The degree of spin polarisation near the Fermi level of 12 crystals that contain arsenic is not yet known. One with 89.11 %, within 4.00 %, is wanted. They are calculated one at a time with WC in FLEUR MaX-R8.1. The crystal structures used here were relaxed beforehand with PBEsol. The candidates and their known mean atomic mass are as follows:

```
candidate          mean atomic mass (u)
MnWAsP (P3m1)                     86.17
PrAs (rock salt)                 107.92
BaCo2As2 (I4/mmm)                 81.01
EuZn2AsP (P3m1)                   77.72
MnAs (NiAs type)                  64.93
SrMn2As2 (P-3m1)                  69.47
CrAs2O6 (P-31m)                   33.09
VNiAs2 (Pmn2_1)                   64.87
ErAs (rock salt)                 121.09
Co2As (P4/nmm)                    64.26
CePdAs (P6_3/mmc)                107.15
VMnAs2 (P-3m1)                    63.93
```

For crystals that contain arsenic, earlier results link mean atomic mass and degree of spin polarisation near the Fermi level. A higher mean atomic mass usually comes with a higher degree of spin polarisation near the Fermi level. The next candidate is chosen on this basis.

The search starts with BaCo2As2. The result is 28.15 %.

That is too low. The next candidate has a higher mean atomic mass. It is ErAs, at 121.09 u, and it gives 95.84 %.

A straight line through the last two results reaches the target at a mean atomic mass near 117.11 u. The closest candidate still left is PrAs (107.92 u), which gives 98.34 %.

The rule of thumb fails for PrAs, since the result moved away from the target. More than the mean atomic mass plays a role. The search goes on. Since the value was too high, the next candidate needed a lower mean atomic mass. CePdAs, at 107.15 u, was run and gave 89.90 %.

This crystal meets the target of 89.11 %. The search stops here.